### Finding the biaxial strain in the (001) plane that gives Zn3Hg2Te4Se (Imm2) a chosen strain normal to the plane

We look for the biaxial strain in the (001) plane that brings the strain normal to the plane of Zn3Hg2Te4Se (Imm2) to -1.679 % within 0.400 %, using Stillinger-Weber in LAMMPS. Only -3, -1.5, +1.5 and +3 % are available as settings for the runs.

We begin with +3 %. The result is -3.436 %. The current result is too low. We use the fact that a crystal that is stretched in a plane usually gets thinner across it and choose -1.5 % as the next setting. This run gives 1.765 %.

A straight line through the last two runs reaches the target at about +1.5 %. The nearest available setting, +1.5 %, gives -1.722 %. This matches the target -1.679 % within the tolerance, so no further run is needed. The search uses three runs.